A search among crystals that contain scandium for a crystal with a given mean nearest-neighbour distance

We look for a crystal among 9 crystals that contain scandium whose mean nearest-neighbour distance is 2.08 Å, to within 0.04 Å. Each candidate is calculated separately with MACE-MPA-0, using MACE 0.3.16. For every candidate, the mean atomic mass is known beforehand. It is given in the following table.

```
candidate   structure  mean atomic mass (u)
ScAlIn2N4        Pmmm                  44.7
Sc5NiSb3     P6_3/mcm                  72.1
YScSi2O7           C2                  27.5
YScN2        I4_1/amd                  40.5
YScC3N6            Cm                  23.1
Y2ScGaO6           R3                  38.8
ScCrMo2          P2/m                  72.2
Mg2ScBiO6      P4/mmm                  39.9
ScNi6Te2C2         Pm                  61.5
```

Previous results for crystals that contain scandium suggest a rule we can use here: a higher mean atomic mass mostly comes with a larger mean nearest-neighbour distance. We pick candidates accordingly.

1. The first calculation, for ScCrMo2, gives 2.65 Å.
2. That is too high, so a crystal with a lower mean atomic mass is next: ScAlIn2N4, with a mean atomic mass of 44.7 u. It gives 2.22 Å.
3. A straight line through the two latest points gives a mean atomic mass of about 35.7 u. The nearest candidate left is Y2ScGaO6 (38.8 u), which gives 2.11 Å.

Hence this crystal is the one we set out to find, and the search ends.